### Tuning the density of Ba2TiSnO6 (P4/mmm) by strain along [001] under uniaxial stress

This memo records a search for the strain along [001] under uniaxial stress at which Ba2TiSnO6 (P4/mmm) reaches a density of 6.48 g/cm³, give or take 0.01 g/cm³. All runs use MACE-MPA-0 in MACE 0.3.16. Runs are available only at -1, 0, +1 and +2 %.

A first calculation at 0 % yields 6.45 g/cm³.

The value so far is too low. Since stretching a crystal usually lowers its density, I moved to -1 %, which gave 6.48 g/cm³.

This value is acceptable, and I stopped the search.